Selection by substitution energy within a set of point defects in crystals that contain nitrogen

The question is which of 16 point defects in crystals that contain nitrogen has a substitution energy of 4.291 eV, within 0.300 eV. The substitution energy is calculated one candidate at a time with PET-OMat-S in UPET 0.3.1. For each candidate, the change in volume per atom is already available from earlier calculations. These values are collected in the following table.

| candidate | crystal structure | defect | change in volume (%) |
|---|---|---|---|
| ZrWN2 | P-6m2 | Bi-doped, cell of 32 atoms | 2.58 |
| YSc2InN4 | I4/mmm | Hf-doped, cell of 32 atoms | -0.04 |
| Al2GaN3 | Cm | Si-doped, cell of 24 atoms | -1.20 |
| Mg2SiSnN4 | I-4 | C-doped, cell of 40 atoms | 0.92 |
| ZrHf7CN7 | Cm | Cl-doped, cell of 32 atoms | 3.09 |
| AlIn2N3 | P3m1 | Ge-doped, cell of 36 atoms | 1.14 |
| Sc5AlN6 | C2/m | Mn-doped, cell of 36 atoms | -1.60 |
| Sc5InN6 | P2/m | Sn-doped, cell of 24 atoms | 0.73 |
| TaNO | P2_1/c | Hf-doped, cell of 24 atoms | 1.16 |
| Hf2Ti5N7 | C2/m | Bi-doped, cell of 28 atoms | 4.66 |
| MgGeN2 | Pna2_1 | Bi-doped, cell of 32 atoms | 3.82 |
| ZrN | rock salt | Ca-doped, cell of 54 atoms | 0.49 |
| Li2PNO2 | Cmc2_1 | Ge-doped, cell of 36 atoms | 3.67 |
| YScInN3 | Imm2 | Sn-doped, cell of 54 atoms | -0.13 |
| HfTi3C2N2 | Pm | Zr-doped, cell of 32 atoms | 1.89 |
| Sn3N4 | P6_3/m | Al-doped, cell of 28 atoms | -2.40 |

Among point defects in crystals that contain nitrogen, a larger change in volume per atom mostly goes with a higher substitution energy. The search uses this rule to choose the next candidate.

1. The first candidate is Sn-doped Sc5InN6. Its substitution energy comes out as 5.175 eV.
2. Too high, so we move to a smaller change in volume per atom. The candidate is Hf-doped YSc2InN4, at -0.04 %. The calculation yields -0.136 eV.
3. The target is estimated at a change in volume per atom of about 0.60 % by a straight line through the last two points, and Ca-doped ZrN, with 0.49 %, is the closest remaining choice. It gives 0.919 eV.

The search does not find the wanted crystal. Its change in volume per atom is expected between 0.49 % and 0.73 %, according to the results and the guiding rule. No untried candidate has a change in volume per atom in that interval. The best result so far belongs to Sn-doped Sc5InN6, with 5.175 eV. This conclusion rests on three runs in total.